Which crystal should we pick? The candidates are 12 crystals of space group P-3m1. The goal is an elastic constant C33 of 130.61 GPa, within 4.00 GPa. We compute the elastic constant C33 of each candidate separately, with PBE in GPAW.

From earlier calculations, we have the following values of volume per atom.

| candidate | volume per atom (Å³) |
|---|---|
| Ge2PbTe3 | 29.6 |
| SrMg2Bi2 | 32.7 |
| CdPb2Se3 | 27.6 |
| YSc2N3 | 12.5 |
| Mg3Bi2 | 28.5 |
| Ba2SrO3 | 20.5 |
| KAgBr2 | 30.5 |
| CaV2As2 | 19.7 |
| Mg3As2 | 21.6 |
| CdPb2Te3 | 32.8 |
| BaCd2Sb2 | 33.2 |
| CdPb2S3 | 24.7 |

We can use a trend seen in crystals of space group P-3m1. Those with a larger volume per atom mostly have a lower elastic constant C33.

1. Candidate one is Ge2PbTe3, with a result of 75.67 GPa.
2. To bring the value up, the next candidate has a smaller volume per atom: CdPb2S3 (24.7 Å³). The result is 86.42 GPa.
3. With the result below the target, the search moved to Ba2SrO3, whose volume per atom is smaller at 20.5 Å³, and obtained 129.49 GPa.

That is our crystal. In total we made three runs.